Sought: a crystal among 13 crystals of space group Amm2 that contain oxygen with a band gap of 3.29 eV, to within 0.06 eV. Calculations use r2SCAN in Quantum ESPRESSO, one candidate after another. The calculations start from structures already relaxed with PBE. The known mean atomic masses of the candidates are listed below.

| candidate | mean atomic mass (u) |
|---|---|
| Mg3Zn5O8 | 33 |
| KNbO3 | 36 |
| Ba2HfTiO6 | 60 |
| NaLaTi2O6 | 35 |
| Y4ZrHfO10 | 49 |
| KYTi2O6 | 32 |
| Ba2ZrTiO6 | 51 |
| Sr2ZrTiO6 | 41 |
| BaSrTi2O6 | 42 |
| SrTiO3 | 37 |
| Li2TaNbO6 | 38 |
| BaTiO3 | 47 |
| KLaTi2O6 | 37 |

For crystals of space group Amm2 that contain oxygen, earlier results show that the band gap is mostly larger when the mean atomic mass is higher, so the next candidate is chosen with that in mind.

1. The search starts with BaTiO3, which gives 2.86 eV.
2. That is too low, so a crystal with a higher mean atomic mass comes next: Ba2ZrTiO6, with 51 u. It gives 3.33 eV.

Its result matches the target of 3.29 eV within the tolerance, and the search stops after two runs.